I sought the strain along [001] under uniaxial stress at which the minimum direct gap of SiGeSn2O8 (Cmmm) reaches 1.548 eV within 0.010 eV, using PBEsol calculations in Quantum ESPRESSO. Calculations can be carried out only at the following settings: -2.4, -1.2, 0, +1.2 and +2.4 %.

I began at +2.4 % and obtained 1.292 eV.

My first run, at an end of the range of settings, fell short of the target. With every remaining setting on one side of it, I continued with 0 % and obtained 1.431 eV.

A straight line through the last two runs reaches the target at about −2.0 %. The nearest available setting is −2.4 %, which gave 1.576 eV.

Because the target lies between what I obtained at −2.4 % and at 0 %, the intermediate setting −1.2 % came next, giving 1.504 eV.

No available setting reached the target. The neighbouring settings −2.4 % and −1.2 % gave results on either side of 1.548 eV, but neither fell within the tolerance. The closer of the two was −2.4 %, with 1.576 eV, and a linear interpolation between them places the target at about −1.9 %.